### The strain along [001] under uniaxial stress at which LiBO2 (P2_1/c) reaches the wanted band gap

Our aim was to tune the strain along [001] under uniaxial stress until the band gap of LiBO2 (P2_1/c) came within 0.009 eV of 9.683 eV. All runs were done in GPAW 26.7.0 with GLLB-SC. All crystal structures come from an earlier relaxation with PBEsol. Only the settings -2.25, -1.5, -0.75 and 0 % were possible for the runs.

We started at 0 % and got 9.634 eV.

The value from the first run, at the extreme setting, was too low. With only one direction left to go, we moved on to −0.75 %. This run gave 9.688 eV.

That is within the tolerance, so the search stops here.

If we interpolate between our runs, the value would be exactly 9.683 eV at roughly −0.681 %.